Finding the thickness of a film with (110) faces at which ScAg (CsCl type) has the desired density of states near the Fermi level

Calculations with PW91, run in SIESTA 5.4.2, are used to find the thickness of a film with (110) faces that gives ScAg (CsCl type) a density of states near the Fermi level of 1.086 states/eV per atom within 0.010 states/eV per atom. Runs can be carried out at the following settings only: 4.9, 7.3, 9.7 and 12.2 Å.

Starting at 4.9 Å, the result is 1.259 states/eV per atom.

The first value, obtained at the extreme setting, exceeds the target. Only one side is left open, and the next run, with 7.3 Å, gives 1.197 states/eV per atom.

The last step did not go far enough. Continuing to 12.2 Å gives 1.042 states/eV per atom.

The runs at 7.3 Å and 12.2 Å lie on either side of the target. The next run, at 9.7 Å, gives 1.083 states/eV per atom.

This value meets the tolerance, and no further runs are needed.